# Determination of the biaxial strain in the (0001) plane at which TiMoTe4 (P-6m2) attains a target density of states near the Fermi level

The question addressed was at which biaxial strain in the (0001) plane the density of states near the Fermi level of TiMoTe4 (P-6m2) attains 0.357 states/eV per atom, within 0.005 states/eV per atom. It was answered by rev-vdW-DF2 calculations performed with Quantum ESPRESSO 7.5. Runs are available at -3, -1.5, 0 and +1.5 % only.

At 0 %, a value of 0.321 states/eV per atom was obtained in the first run. The first value lies below the target. To establish which way to proceed, a second run was carried out at +1.5 %. The result was 0.304 states/eV per atom. According to a straight line through the last two runs, the target lies at about -3.2 %. The closest setting available, -3 %, gave 0.394 states/eV per atom. Drawing a straight line through the last two points yields about -1.1 % for the target. The next run was therefore performed at -1.5 %, giving 0.358 states/eV per atom. The target of 0.357 states/eV per atom is thus met within the tolerance, and the search is ended after four runs.